**Matching a target density of states near the Fermi level among crystals that contain vanadium**

This search looked for a crystal among 9 crystals that contain vanadium whose density of states near the Fermi level came to 0.16 states/eV per atom within 0.02 states/eV per atom, calculating each candidate in turn with PBE in SIESTA. Values of the mean nearest-neighbour distance, taken from earlier calculations, were available for all candidates and are listed below.

| candidate | structure | mean nearest-neighbour distance (Å) |
|---|---|---|
| HfVSiC | P4/mmm | 2.329 |
| ZrVN | P4/nmm | 2.118 |
| V2ZnAl | P4/mmm | 2.616 |
| Na2VZnO4 | P-6m2 | 1.961 |
| Ti3VSi4 | Pmmm | 2.584 |
| VSO | Cmmm | 2.075 |
| TiTaVSi6 | P2 | 2.535 |
| RbVO2 | P4/mmm | 2.461 |
| Ti3VSi2Ge2 | Pm | 2.515 |

The choice of candidates followed earlier results for crystals that contain vanadium, in which a larger mean nearest-neighbour distance mostly came with a higher density of states near the Fermi level.

The first candidate was ZrVN, with a density of states near the Fermi level of 0.44 states/eV per atom. The result exceeded the target, and Na2VZnO4, whose mean nearest-neighbour distance was 1.961 Å, was chosen for its smaller mean nearest-neighbour distance. It gave 0.16 states/eV per atom. This crystal met the tolerance, and the search stopped after two runs.